Our task is to find, among 15 crystals that contain silicon, a crystal with a mean nearest-neighbour distance of 1.853 Å, within 0.010 Å. Each candidate is calculated in turn with rigid-ion Morse, using LAMMPS.

For each candidate the mean atomic mass is already known, as the following table shows.

```
candidate,structure,mean atomic mass (u)
Mg2Zn2SiGeO8,Cm,29
Si2GeSnO8,R3m,31
SiO2,P6_222,20
Si2GeSnO8,P3,31
Si2GeSnO8,P3m1,31
SiSn3O8,R-3,43
Ba2SiO4,I4/mmm,52
ZrSi2GeO8,Pm,29
SiGeO4,P321,27
Si3GeSn4O16,Pmm2,37
Mg4SiGeO8,P3m1,23
SiO2,R32,20
TiSi2GeO8,P3m1,25
Zr3SiO8,C2/m,36
Si2GeSnO8,Cmm2,31
```

Our choice is guided by earlier results for crystals that contain silicon, in which a higher mean atomic mass mostly went along with a larger mean nearest-neighbour distance.

The search opens with Mg4SiGeO8, whose calculated mean nearest-neighbour distance is 1.779 Å. To raise the result, a candidate with a higher mean atomic mass is selected: SiGeO4 (27 u), giving 1.652 Å. The rule of thumb fails for SiGeO4, whose result lies further from the target, and this reminds us that the mean atomic mass is not the only influence. We carry on with the search. As the last result is too low, we pick Si3GeSn4O16, whose mean atomic mass of 37 u is higher, and find 1.860 Å. That falls within the tolerance, so the search ends here with this crystal after three runs.